A target band gap among crystals of space group Pmmm

We're looking among 10 crystals of space group Pmmm for one with a band gap of 0.679 eV, give or take 0.100 eV. Each candidate is calculated with HSE06@PBE in GPAW, one after the other. One thing to keep in mind: the structures were relaxed beforehand with a different method, r2SCAN. Here's the mean atomic mass of each candidate, known before we start.

| candidate | mean atomic mass (u) |
|---|---|
| Hf3GeO8 | 61.34 |
| Zr2SiGeO8 | 34.26 |
| HfSi2GeO8 | 36.27 |
| Pb8Se5S3 | 134.29 |
| Cs2CdPbBr3Cl3 | 93.15 |
| NaLi3H4 | 5.98 |
| Zr3GeO8 | 39.52 |
| SrCaHfSnO6 | 52.09 |
| Cs3NaH4 | 53.22 |
| Ca3PbSe4 | 80.41 |

So for crystals of space group Pmmm, the earlier results suggest a rule: when the mean atomic mass is higher, the band gap is mostly smaller. We use that to pick candidates. First we calculate SrCaHfSnO6. The result is 5.335 eV. The value is above the target, so we move to Pb8Se5S3, with its higher mean atomic mass of 134.29 u. It gives 0.648 eV. That meets the target of 0.679 eV within the tolerance, so this crystal is the answer. The search took two runs.